The question is at which share of Li replaced by Na the electronic permittivity of Li3TaSe3S (R3m) reaches 2.6, to within 0.1. We answer it by calculation with r2SCAN in the unnamed plane-wave code. We should keep in mind that runs can only be made at the following settings: 0, 33.3, 66.7 and 100 %.

A first run at 100 % yields 2.4.

The first run used a setting at one end of the available range, and its value came out too low. Only settings on one side remain, so the next run uses 66.7 %. It gives 2.6. This is within the tolerance, and the search is complete after two runs.